At which pressure does the mean nearest-neighbour distance of KHf2InO6 (P4/mmm) reach 2.1534 Å, within 0.0010 Å? We answer this with PBEsol calculations in Quantum ESPRESSO 7.5. Keep in mind that runs exist for 0, 2.5, 5 and 7.5 GPa only.

We start at 2.5 GPa and get 2.1714 Å. At this point the result is too high, and pressure usually brings the atoms closer together. The search therefore continues with 7.5 GPa, which yields 2.1539 Å. The result is within the tolerance, and the search is finished after two runs.